At which uniaxial strain along z does the shortest interatomic distance of Li2S (antifluorite) come to 2.473 Å, within 0.002 Å? Calculations with PBEsol in the unnamed code give the answer. Results can be looked up for the settings -2.5, -2, -1, -0.5, 0, +0.5, +1, +2, +2.5 and +3 %, but not for any intermediate setting.

We start at +0.5 %, which gives 2.453 Å. The value so far is too low. Since stretching a crystal usually moves its atoms apart, the next run moves to +2.5 %, which gives 2.469 Å. A straight line through the two latest points meets the target at roughly +3.00 %, so the next run is at the nearest available setting, +3 %. It yields 2.473 Å. Since this is within the tolerance, the search is complete.